Among 9 crystals of space group Cm, we look for a minimum direct gap of 3.799 eV, within 0.030 eV, by computing one candidate at a time with PBE+D3(BJ) in GPAW 26.7.0.

The table below lists the mean atomic mass, which we know in advance for all candidates.

```
candidate    mean atomic mass (u)
Bi5SbTe5Se4                   141
GeSnSe3S                       77
As2Se2S                        68
AlGa2InS6                      47
Al2GaInSe6                     71
Ga6SeS5                        55
AsPN2F4                        26
Mo2TeSeS2                      77
YBi2SbS6                       82
```

The choice of candidates follows a trend seen in earlier results for crystals of space group Cm. In these, a higher mean atomic mass usually comes with a smaller minimum direct gap.

The search begins with AlGa2InS6, which yields 1.192 eV.

To bring the value up, we move to AsPN2F4, which has a lower mean atomic mass (26 u). Its result is 3.799 eV.

This crystal fulfils the criterion, which concludes the search.